**Selecting a crystal from crystals of space group Fd-3m that contain oxygen by its band gap**

The task is to find, among 10 crystals of space group Fd-3m that contain oxygen, one with a band gap of 0.60 eV to within 0.10 eV. I run PBE in VASP for one candidate after another. The crystal structures used here had been relaxed beforehand with PBEsol. For every candidate, the mean atomic mass is known in advance and given below.

| candidate | mean atomic mass (u) |
|---|---|
| Cd2Sb2O7 | 52.76 |
| Fe3O4 | 33.08 |
| La2Ti2O7 | 44.14 |
| Nb2Hg2O7 | 63.54 |
| Cd2Ru2O7 | 49.00 |
| Cd2Os2O7 | 65.21 |
| Cd2Re2O7 | 64.48 |
| KTlO2 | 68.87 |
| KAlO2 | 24.52 |
| Ca2Nb2O7 | 34.36 |

In earlier results for crystals of space group Fd-3m that contain oxygen, the band gap mostly went down when the mean atomic mass went up. This guides the search.

I start with Cd2Os2O7, which gives 0.00 eV. That is too low, so I take a crystal with a lower mean atomic mass next: Cd2Sb2O7, whose mean atomic mass is 52.76 u. It gives 0.58 eV. The result lies within the tolerance, so this crystal is the one sought.